# Searching crystals that contain tantalum for a target density

The aim is to find, among 14 crystals that contain tantalum, one with a density of 5.857 g/cm³, to within 0.400 g/cm³. Candidates are calculated one after another with SevenNet-l3i5, using SevenNet. We already have the mean atomic mass for all candidates, as listed here.

```
candidate               mean atomic mass (u)
Ta2B (I4/mcm)                         124.24
Ta5Si3 (I4/mcm)                       123.63
ScTaO4 (I-4m2)                         48.32
Ba2ScTaO6 (P4/mmm)                     59.66
Sr2TaFeO6 (P4/mmm)                     50.80
TiTaAl4 (Amm2)                         56.12
Ta7WCN5 (Amm2)                        109.47
TiTaNbC3 (Imm2)                        59.63
Li2TaNbGe2O10 (P2_1/m)                 37.06
LaScTa2O8 (I-4)                        56.15
TaAlO4 (Cmmm)                          45.32
HfTi4Ta5Si6 (Amm2)                     90.20
Ta2C (CdI2 type)                      124.64
Ti3TaSi8 (C222)                        45.77
```

To choose among the candidates, we use what earlier results show for crystals that contain tantalum: a higher mean atomic mass mostly comes with a higher density.

Candidate 1 is Ta2B. The calculation gives 14.990 g/cm³. The result is too high. We move to a crystal with a lower mean atomic mass, Ti3TaSi8 (45.77 u), which gives 5.297 g/cm³. A linear estimate through the last two points gives a mean atomic mass of about 50.30 u. The remaining crystal closest to that is Sr2TaFeO6, at 50.80 u. It comes out at 6.448 g/cm³. Too high, so a lower mean atomic mass is wanted next. ScTaO4, with 48.32 u, gives 5.925 g/cm³. That matches the target 5.857 g/cm³ within the tolerance, and the search ends after four runs.